Matching a prescribed maximum atomic spin moment within crystals that contain silver

Calculations with PBE+U in VASP 6.6.1, carried out for one candidate at a time, are used to find which of 13 crystals that contain silver has a maximum atomic spin moment of 2.89 μB within 0.20 μB. The volume per atom of every candidate is known from earlier calculations and is given in the following table.

```
candidate    structure  volume per atom (Å³)
GdIn3AgRh         Pmma                  22.2
Li2NiAgO3           Pm                  11.0
Gd5AgS8            I-4                  21.4
Rb2MnAgF6        Fm-3m                  16.7
VAgBiO4         P4_322                  14.9
InCoAg2F7         Imma                  15.1
Ba2Fe3AgO6        Fmmm                  15.7
KMnAgO2           Ama2                  16.9
FeAg5F8           R-3m                  17.3
CrFeAgF6        P4_2nm                  14.0
Co2Ag2O3        P2_1/c                  13.5
VAgHgF6          P-31c                  15.2
CsCo4Ag3F12       Amm2                  13.8
```

For crystals that contain silver, previous results show a larger maximum atomic spin moment in most cases where the volume per atom is larger. This relation directs the search.

Calculated first, VAgBiO4 has a maximum atomic spin moment of 1.01 μB. The value lies below the target. The search therefore moves to FeAg5F8, with a larger volume per atom of 17.3 Å³, and obtains 4.41 μB. Since the result is too high, InCoAg2F7 is chosen next for its smaller volume per atom (15.1 Å³). Its calculation yields 2.80 μB. This crystal thus meets the target of 2.89 μB within the tolerance and ends the search after three runs.